Screening films that contain antimony for a wanted ionisation energy

The task is to pick, from 13 films that contain antimony, a crystal whose ionisation energy is 5.3 eV, within 0.1 eV. The ionisation energy is computed with PBE in Quantum ESPRESSO 7.5, one candidate after another. Earlier calculations give the band gap for every candidate, listed below.

```
candidate           crystal structure                    film  band gap (eV)
Ga2SbP(100)                    Pmn2_1                   4.1 Å           1.62
AlGa2SbAs2(11-20)                P3m1                   8.4 Å           0.95
Al2SbAs(11-20)                    R3m                   4.2 Å           1.69
Al3Ga2Sb4As(100)                 Imm2                   4.3 Å           0.81
In3Sb2As(100)                   I-4m2                   4.6 Å           0.86
Al2In2SbP3(11-20)                   –  8 Å, Sb at the surface           1.35
Ga3Sb2As(11-20)                  P3m1                   8.6 Å           0.69
In2SbAs(11-20)                   P3m1                   9.0 Å           0.87
Al2GaIn2Sb5(11-20)                R3m                   6.8 Å           0.21
NaSb(001)                      P2_1/c                  16.7 Å           0.68
BiSb(11-20)                       R3m                   9.0 Å           0.15
In5Sb2As2P(11-20)                 R3m                   6.7 Å           0.52
Ga3SbAs2(11-20)                  P3m1                   8.4 Å           0.86
```

In films that contain antimony, the band gap and ionisation energy have tended to move together in earlier results: a larger band gap mostly means a higher ionisation energy. That guides the search.

For the first calculation I took In2SbAs(11-20). The result is 4.9 eV. The value is below the target. A crystal with a larger band gap is needed, so I took AlGa2SbAs2(11-20) (band gap of 0.95 eV), and it gives 4.9 eV. This is too low. Going to a larger band gap leads to Al2In2SbP3(11-20), at 1.35 eV, which gives 5.1 eV. Too low, so the next choice is Ga2SbP(100), whose band gap is larger at 1.62 eV. The result is 5.3 eV. That is within tolerance, so this crystal is the answer to the search.